Finding the strain along [0001] under uniaxial stress that gives Ta3ZnMo3Ge (R3) a wanted density

At which strain along [0001] under uniaxial stress does the density of Ta3ZnMo3Ge (R3) reach 12.755 g/cm³, within 0.005 g/cm³? We answer this with PET-OMAD-S calculations in UPET. Only the settings 0, +0.8, +1.6 and +2.4 % are available for runs.

We start at +2.4 % and get 12.719 g/cm³. The current value is too low. Since stretching a crystal usually lowers its density, we choose +1.6 %, and the result is 12.757 g/cm³. That is close enough to the target of 12.755 g/cm³, and we are done after two runs.